**Finding the strain along [001] under uniaxial stress at which Li3PO4 (Pmn2_1) reaches a wanted minimum direct gap**

Using GPAW with local orbitals with PBEsol, we search for the strain along [001] under uniaxial stress at which the minimum direct gap of Li3PO4 (Pmn2_1) equals 5.792 eV, allowing 0.008 eV. All structures had been relaxed with PBE before these calculations. Runs can be performed at 0, +0.8, +1.6 and +2.4 %, but not at any intermediate setting.

Starting at +2.4 %, we obtain 5.732 eV. The first run used an end setting of the range and gave a value that is too low, so only settings on one side remain. We therefore continue with +0.8 %, which gives 5.814 eV.

Drawing a straight line through the latest two points puts the target near +1.23 %. At +1.6 %, the closest setting, the result is 5.774 eV. The target of 5.792 eV lies between the results for +0.8 % and +1.6 %, which are neighbouring settings, but neither is within the tolerance. The closest is +1.6 %, with 5.774 eV. A straight line between the two results reaches the target at about +1.24 %.